### Selection of a crystal with a target volume per atom from crystals that contain gallium

Among 13 crystals that contain gallium, the one with a volume per atom of 12.698 Å³, within 0.500 Å³, was sought. The volume per atom was calculated for one candidate at a time with PBEsol in VASP.

For all candidates, the mean atomic mass is known in advance, as listed below.

| candidate | structure | mean atomic mass (u) |
|---|---|---|
| AlGaAsP | Pmc2_1 | 51 |
| AlGaCdS4 | I-4 | 48 |
| Al4GaN5 | R-3m | 25 |
| Al3Ga3InP7 | Cm | 44 |
| GaFe3 | Fm-3m | 59 |
| Ga2In2SbAs2P | Pmm2 | 84 |
| Na2AlGaO4 | C2/m | 26 |
| Ga4In3AgS8 | P4/m | 62 |
| NbCr2Ga | Ama2 | 67 |
| Sc6AlGaN8 | P3m1 | 30 |
| GaIn2 | Fmmm | 100 |
| Ga5SbAs4P2 | R3 | 69 |
| AlGa2In2AsP4 | Cm | 59 |

Among crystals that contain gallium, a higher mean atomic mass has been found in earlier results to go mostly with a larger volume per atom, and the choice of candidates was guided accordingly.

1. The first candidate is Al4GaN5, whose volume per atom was calculated as 8.504 Å³.
2. A crystal with a higher mean atomic mass was needed after this low value, and Al3Ga3InP7, at 44 u, was calculated, giving 20.942 Å³.
3. A straight line through the last two results indicates a mean atomic mass near 31 u. Among those left, Sc6AlGaN8 (30 u) is nearest and gave 12.540 Å³.

With 12.540 Å³, Sc6AlGaN8 lies within the tolerance of the target. The search required three runs.